The biaxial strain in the (110) plane at which ScHfFe4 (F-43m) reaches a target density

We ask at which biaxial strain in the (110) plane the density of ScHfFe4 (F-43m) reaches 9.519 g/cm³, within 0.030 g/cm³. We answer this with PBEsol calculations in VASP 6.6.1. Calculations are available only at -3, -1.5, 0, +1.5 and +3 %.

The first run, at 0 %, gives 9.206 g/cm³. The result to date is too low. The next step follows from the fact that stretching a crystal usually lowers its density. Setting -1.5 % gives 9.371 g/cm³. A straight line through the last two runs reaches the target near -2.8 %. The nearest available setting is -3 %. It gives 9.538 g/cm³. The target, 9.519 g/cm³, is thus met within the tolerance. In total the search took three runs.